The question is: what pressure brings the band gap of SiO2 (P6_322) to 5.527 eV, to within 0.010 eV? The calculations use PBE in VASP. The available settings are 0, 2, 4, 6 and 8 GPa. Values between them cannot be run.

The first setting tried is 8 GPa, which gives 5.678 eV. The result of the first run, made at the edge of the range of settings, was above the target. This leaves settings on one side only. Of these, 4 GPa is run next, with the result 5.590 eV. A straight line through the last two runs reaches the target at about 1.1 GPa. The nearest available setting is 2 GPa, and it gives 5.526 eV. No further runs are needed, because this value is within the tolerance. In total, the search took three runs.